### Searching crystals of three elements for a wanted volume per atom

Among 12 crystals of three elements, which one has a volume per atom close to 11.3 Å³? We accept anything within 1.0 Å³. Each run is a rev-vdW-DF2 calculation in VASP 6.6.1.

The mean atomic mass is available for all candidates. Here are the values:

| candidate | mean atomic mass (u) |
|---|---|
| ZrSnTe4 (P3m1) | 120.1 |
| CdNi2Br6 (C2/m) | 78.8 |
| Tl2SbBr (P-6m2) | 152.6 |
| MgGeF4 (Pmn2_1) | 28.8 |
| InBi3S6 (R3m) | 93.4 |
| Ti2Se2C (I4/mmm) | 53.1 |
| Ge3SnI8 (P-6m2) | 112.6 |
| Al3B5As8 (Pmm2) | 45.9 |
| NiSb2F12 (P-1) | 35.3 |
| ZnGeN2 (P-6m2) | 41.5 |
| Ti2InN (P6_3/mmc) | 56.1 |
| CdPb5S6 (Cmm2) | 111.7 |

Earlier results give us a hint for crystals of three elements. Those with a higher mean atomic mass mostly have a larger volume per atom as well. We let this guide the choice.

1. We start with NiSb2F12. The result is 13.1 Å³.
2. Too high. We move to MgGeF4, whose mean atomic mass is lower at 28.8 u. That gives 11.9 Å³.

This meets 11.3 Å³ within the tolerance. So the search has found its crystal.